# Finding the pressure that gives InGeSbTe4 (I-4m2) the wanted density

The goal is a density of 7.0 g/cm³ for InGeSbTe4 (I-4m2), within 0.1 g/cm³. We change the pressure and calculate the density with PBEsol, using GPAW 26.7.0. Only the settings 0, 2, 4, 6 and 8 GPa can be used for the runs.

We start at 0 GPa. The result is 6.5 g/cm³. The current value is too low. Because pressure raises the density, the next setting is 4 GPa. This run gives 7.0 g/cm³. That meets the target of 7.0 g/cm³. No more runs are needed.